This search looks for the biaxial strain in the (111) plane at which the strain normal to the plane of CeN (rock salt) equals -0.326 %, with a tolerance of 0.070 %. The calculations are done with MACE-MPA-0 in MACE. Runs can be performed at -1, -0.5, +0.5 and +1 % and at no other settings.

Starting at +1 %, the calculation returns -0.719 %.

The current result is too low, and a crystal that is stretched in a plane usually gets thinner across it. This points to +0.5 % as the next setting. The run there gives -0.364 %. The search ends here, after two runs. The result is within the tolerance.